Which biaxial strain in the (11-20) plane gives MoSe2 (P6_3/mmc) an onset of strong absorption of 1.71 eV within 0.01 eV? Calculations with MVS in VASP answer this. The crystal structures had been relaxed with HSE06+D3 before these calculations. Calculations are available only at 0, +0.8, +1.6 and +2.4 %.

A first calculation at 0 % returns 1.80 eV. Too high a value from the first run, made at the outermost setting, leaves one side to search. Running +0.8 % next yields 1.77 eV.

A linear estimate from the last two points gives about +2.40 %. The closest setting available, +2.4 %, gives 1.71 eV. This meets the target within the tolerance, which ends the search.